The task for ZnTe (zinc blende) is to find the share of Te replaced by S that brings its volume per atom to 26.807 Å³, within 0.500 Å³, using PBE calculations in VASP 6.6.1. Only 0, 25, 50, 75 and 100 % are available as settings for the runs.

A first run is made at 75 % and gives 22.351 Å³. That is too low, and one run does not show which way to move, so a second run goes at 50 %. It gives 24.620 Å³.

Drawing a straight line through the two latest results puts the target at about 26 %, so 25 % is used as the nearest available setting. Result: 26.985 Å³. That is within tolerance, so the search stops here.